Locating the biaxial strain in the (001) plane at which V3B4 (Immm) reaches the wanted in-plane stress

Goal: find the biaxial strain in the (001) plane at which the in-plane stress of V3B4 (Immm) reaches 9.8 GPa, within 1.0 GPa. We run optB88-vdW calculations in VASP. We can run the calculations only at -1.6, -0.8, +0.8 and +1.6 %.

The run at -1.6 % gives -11.1 GPa.
We know that more stretching needs more tensile stress. With the value too low, the next setting is +0.8 %, and it returns 5.0 GPa.
Drawing a straight line through the last two points puts the target near +1.52 %. At +1.6 %, the nearest option, we obtain 9.6 GPa.
The result falls within the tolerance, and the search ends.

All runs so far appear here in order:

| strain (%) | in-plane stress (GPa) |
|---|---|
| -1.6 | -11.1 |
| 0.8 | 5.0 |
| 1.6 | 9.6 |